Calculations with PBE in the unnamed code are carried out at several settings of share of N replaced by P in order to determine where the volume per atom of GaN (wurtzite) reaches 14.94 Å³, within 0.50 Å³. Calculations are available only at the following settings: 0, 25, 50, 75 and 100 %.

The search begins at 50 %, where the result is 16.13 Å³.

As the value is too high and its dependence on the setting is not yet known, the next run is made at 25 %, with the result 13.77 Å³.

The workflow reports no setting within the tolerance. The target of 14.94 Å³ falls between the results for the adjacent settings 25 % and 50 %. The smaller deviation occurs at 25 %, which gives 13.77 Å³, and a straight-line interpolation between the two results reaches the target at about 37 %.